To identify which of 12 crystals of space group Pmm2 had a Debye temperature of 392.35 K within 10.00 K, the candidates were calculated individually with MACE-MPA-0+D3(BJ) in MACE.

Earlier calculations had already provided the mean nearest-neighbour distance for each candidate, as shown below.

| candidate | mean nearest-neighbour distance (Å) |
|---|---|
| SrSn2PbO6 | 2.16 |
| KLaHf2O6 | 2.19 |
| Ga2In2Sb3As | 2.63 |
| Al2In2Bi3P | 2.61 |
| Al2In2Sb3P | 2.56 |
| Cd4Hg4Te6SeS | 2.72 |
| BaZr2PbO6 | 2.21 |
| ZrHfSeO3 | 2.13 |
| Al4As3P | 2.41 |
| Zn2Cd2GeSnO8 | 2.01 |
| Hg8Te6SeS | 2.72 |
| Al2In2As3P | 2.46 |

In earlier results for crystals of space group Pmm2, crystals whose mean nearest-neighbour distance was larger mostly had a lower Debye temperature. Candidates were chosen with this in mind. The search began with Hg8Te6SeS, which gave a Debye temperature of 128.66 K. Being too low, the result led to the choice of KLaHf2O6, a crystal with a smaller mean nearest-neighbour distance of 2.19 Å, which yielded 459.34 K. The value lay above the target, so the search moved to a larger mean nearest-neighbour distance. For Al4As3P, with 2.41 Å, the calculation gave 389.47 K. The value agreed with the target of 392.35 K, so this crystal was taken as the one sought.